### Which pressure gives NiAs (NiAs type) the right Poisson's ratio

So, for NiAs (NiAs type): which pressure brings its Poisson's ratio to 0.349, to within 0.001? We'll work it out with PBEsol, using VASP. The runs are limited to 0, 2, 4 and 8 GPa, with nothing in between.

The first run, at 0 GPa, gives 0.345. Too low on the first try, and that was at the end of the range, so there is nothing further in that direction. We go to 4 GPa, which comes out at 0.353.

The linear estimate from the last two runs puts the target at about 2.0 GPa. At 2 GPa, the nearest option, we get 0.349. This is close enough to 0.349, within the tolerance, so the search is done after three runs.